# Finding the strain along [010] under uniaxial stress that gives Ge2SiN4 (Pm) a chosen volume per atom

We want to know at which strain along [010] under uniaxial stress the volume per atom of Ge2SiN4 (Pm) comes to 11.47 Å³, allowing a deviation of 0.01 Å³. Calculations with LDA in CP2K give the answer. The set of allowed settings is limited to -2, -1, 0, +1 and +2 %.

A first calculation at 0 % yields 11.32 Å³. At this point the value is too low. It is known that stretching a crystal usually gives it more volume, so the search moves to +1 %. The result there is 11.40 Å³. A linear estimate from the last two runs puts the target near +1.9 %. The nearest setting we can use is +2 %. It gives 11.47 Å³. This meets the tolerance, and the search finishes.